The in-plane stress of ZrCo2SnH6 (Amm2) as a function of biaxial strain in the (001) plane

At what biaxial strain in the (001) plane is the in-plane stress of ZrCo2SnH6 (Amm2) equal to 2.6 GPa, within 0.3 GPa? We settle this with PET-OMat-S calculations in UPET 0.3.1. Keep in mind that the runs are limited to -1.6, -0.8, +0.8 and +1.6 %.

Starting at +0.8 %, we obtain 1.6 GPa. So far the result is too low. We know that more stretching needs more tensile stress. That points us to +1.6 %, and this run gives 2.7 GPa.

That meets the target, so we stop after two runs. If we interpolate between the runs, the value hits 2.6 GPa exactly at roughly +1.527 %.